Exercise: the shear strain between [0001] and [1-100] that gives GeSnTeSe (R3m) a chosen band gap

Problem: for GeSnTeSe (R3m), which shear strain between [0001] and [1-100] brings the band gap to 0.454 eV within 0.007 eV? Each trial is an r2SCAN calculation in the unnamed plane-wave code. The structures had been relaxed beforehand with a different method, PBE. The available settings are limited to 0, +1.12, +2.25 and +3.38 %.

We begin at 0 % and obtain 0.534 eV. Result of the first run: too high, at the end of the range. Hence the search continues on the one remaining side, with +2.25 %, which gives 0.466 eV. The last step pointed the right way but stopped short. At +3.38 %, further on, the result is 0.433 eV. Neither +2.25 % nor +3.38 % is within the tolerance, although 0.454 eV lies between their results. Of the two, +2.25 % is closer, with 0.466 eV. Straight-line interpolation puts the target at about +2.7 %.